At what biaxial strain in the (0001) plane does the volume per atom of LiMg7 (P-6m2) come to 21.828 Å³, within 0.020 Å³? I answered this with PBEsol calculations in VASP. Because the available runs cover just -1.5, -1, -0.5 and 0 %, the question can only be answered to the resolution of these settings.

At -1 %, the first calculation gives 21.665 Å³. It is known that stretching a crystal usually gives it more volume. As the result up to this point was too low, this pointed towards -0.5 %, which gave 21.825 Å³. This lies close enough to the target of 21.828 Å³, and the search was therefore stopped after two runs.